Locating a specified band gap among films that contain magnesium

The search covers 13 films that contain magnesium and stops at one whose band gap is 1.5 eV, within 0.1 eV. Calculations use PBEsol in GPAW, one candidate per run.

Earlier calculations give the mean nearest-neighbour distance of each candidate, listed below.

```
candidate       crystal structure                     film  mean nearest-neighbour distance (Å)
Mg2ZnO3(001)               I4/mmm                    6.3 Å                                 2.09
MgZnSe2(110)                I-42d                    8.2 Å                                 2.43
MgZnO2(010)                Pmc2_1                   11.2 Å                                 1.93
BaMgGe(100)                P4/nmm                    6.9 Å                                 2.94
MgAu(110)               CsCl type                    6.9 Å                                 2.78
MgCdSe2(11-20)               R-3m                    7.9 Å                                 2.60
MgInPd6(100)                    –   8 Å, Mg at the surface                                 2.71
MgHg2Te3(100)               I-4m2                    4.6 Å                                 2.74
Mg4Be2Ge3(111)                  –  11 Å, Be at the surface                                 2.68
MgZnAg(001)                     –  10 Å, Zn at the surface                                 2.71
Mg3Ni2O5(110)                   –   7 Å, Ni at the surface                                 2.02
MgZn2S3(11-20)               P3m1                    5.8 Å                                 2.29
MgPb(100)                    Pmma                    8.0 Å                                 3.17
```

Earlier results for films that contain magnesium show that those with a larger mean nearest-neighbour distance mostly have a smaller band gap. The search uses this to choose the next candidate.

1. The search starts with MgAu(110), which gives 0.0 eV.
2. Too low. The next candidate, MgZn2S3(11-20), has a smaller mean nearest-neighbour distance of 2.29 Å and gives 2.6 eV.
3. From the last two results, a linear estimate puts the target at about 2.50 Å in mean nearest-neighbour distance. Among those left, MgZnSe2(110) is nearest at 2.43 Å, and its result is 2.3 eV.
4. Drawing a straight line through the last two results places the target near a mean nearest-neighbour distance of 2.80 Å. Next is MgHg2Te3(100) (2.74 Å), which gives 1.5 eV.

The result is close enough to the target, and the search stops at this crystal.